This section searches 11 crystals that contain fluorine for a crystal with a band gap of 7.18 eV, to within 0.20 eV. Each candidate in turn is calculated in GPAW 26.7.0 with LDA. The structures used here are those obtained from a preceding relaxation with PBE.

As a guide, the known mean atomic mass of each candidate is collected in the table that follows.

```
candidate  structure  mean atomic mass (u)
HfGe3F10        Pmmm                    42
AlF3            R-3c                    21
AlF3       ReO3 type                    21
LiAlF4          R-3m                    18
CaCdF4          R-3m                    38
ZnSnF6            Pm                    37
Cs2CdCl3F       I4mm                    72
LiInF4          R-3m                    33
PbClF         P4/nmm                    87
BiF3           Fm-3m                    66
Cs2TlBiF6      Fm-3m                    79
```

Within crystals that contain fluorine, earlier results show the band gap mostly falling as the mean atomic mass rises, so that a higher mean atomic mass points to a smaller band gap. This guides the selection.

1. A first calculation, for Cs2TlBiF6, yields a band gap of 2.90 eV.
2. Being too low, the value points to a lower mean atomic mass. Accordingly, AlF3 (R-3c) (21 u) is calculated next, giving 7.20 eV.

Here the target of 7.18 eV is met, and the crystal in question has been found after two runs.